Finding a crystal with a wanted shear modulus among crystals of space group Pm

The question here is which of 12 crystals of space group Pm has a shear modulus of 15 GPa, within 2 GPa. The shear modulus is calculated one candidate at a time with MACE-MPA-0+D3(BJ) in MACE.

For each candidate, the volume per atom has been calculated before, and the values are given in the table below.

\begin{tabular}{lr}
\hline
candidate & volume per atom (Å³) \\
\hline
Zn4Te3Se & 27.05 \\
MgZn2CdS4 & 21.52 \\
Bi4Te3Se2S & 30.86 \\
HfSn3Se3S5 & 23.15 \\
NiPtRu2Ge4 & 14.74 \\
Li6AsPO8 & 10.15 \\
CsRb3As4O8 & 20.38 \\
Ga2In2As3N & 21.93 \\
Cs3RbAs4O8 & 22.02 \\
Bi4Sb4TeSe5S6 & 26.50 \\
ScAl2InN4 & 12.44 \\
Al5Ga3In2N10 & 9.49 \\
\hline
\end{tabular}

For crystals of space group Pm, previous calculations suggest that a larger volume per atom usually goes together with a smaller value of the shear modulus. The search made use of this trend.

The first candidate is Al5Ga3In2N10, and its shear modulus comes out as 135 GPa. This is too high, so the next candidate has a larger volume per atom: Bi4Te3Se2S, with 30.86 Å³. It gives 15 GPa. This is within the tolerance of the target, so this crystal is the one that was looked for.